Zr3Si3N8 (R3): band gap against biaxial strain in the (0001) plane

Which biaxial strain in the (0001) plane brings the band gap of Zr3Si3N8 (R3) to 2.64 eV? We accept results within 0.01 eV. Each run is done with Quantum ESPRESSO 7.5 at the PBE level. Structure relaxation was done separately, with PBEsol. The list of possible settings is fixed: -4.5, -3, -1.5 and 0 %. Runs at other settings are not possible.

Run 1 is at 0 % and gives 2.50 eV. Run one sat at the edge of the available settings. The value it gave was too low. So the search can only move one way from here. Next up is -1.5 %, which gives 2.57 eV. A straight line through the last two runs reaches the target at about -3.0 %. The nearest available setting is -3 %, which gives 2.64 eV. The result falls within the tolerance. The search is done, with three runs in total.

Below is a record of each run. The first row is the first run made.

| strain (%) | band gap (eV) |
|---|---|
| 0 | 2.50 |
| -1.5 | 2.57 |
| -3 | 2.64 |